One by one, 14 crystals that contain scandium can be calculated with r2SCAN in VASP. The question is which of them has a band gap of 0.96 eV, within 0.20 eV. From earlier calculations, the mean nearest-neighbour distance of each candidate is already known:

```
candidate            mean nearest-neighbour distance (Å)
YSc6GaN8 (P-1)                                    2.2297
Sc2O3 (C2/m)                                      2.0385
ScAuSe2 (R-3m)                                    2.4792
La2Y2Sc2O9 (P3m1)                                 2.2410
Y2ScAlN4 (P4mm)                                   2.1217
Sc2TaNbN4O2 (Amm2)                                1.9498
Sc2InP3 (P-6m2)                                   2.6899
Sc2GaInS6 (P-6m2)                                 2.4998
RbScHf2O6 (Amm2)                                  2.0926
KScSiO4 (P6_3)                                    1.8539
LaScAl4 (F-43m)                                   2.9409
ScGaN2 (P4/nmm)                                   2.0643
ScZr3B2C4 (Amm2)                                  1.8047
Rb2ScTlCl6 (P4/mmm)                               2.7962
```

Among crystals that contain scandium, a larger mean nearest-neighbour distance has mostly gone with a smaller band gap in earlier results, and the search uses this to pick candidates. The search starts with La2Y2Sc2O9, whose band gap turns out to be 3.28 eV. Since the result is too high, the search turns to Sc2InP3, whose mean nearest-neighbour distance is larger at 2.6899 Å. Its result is 0.00 eV. If the last two results are joined by a straight line, the target falls at a mean nearest-neighbour distance of roughly 2.5585 Å. Of the remaining crystals, Sc2GaInS6 (2.4998 Å) is nearest, and it yields 0.53 eV. The value falls short, which calls for a smaller mean nearest-neighbour distance. Next comes ScAuSe2, with 2.4792 Å, and it yields 0.99 eV. This is the crystal the search was looking for, found after four runs.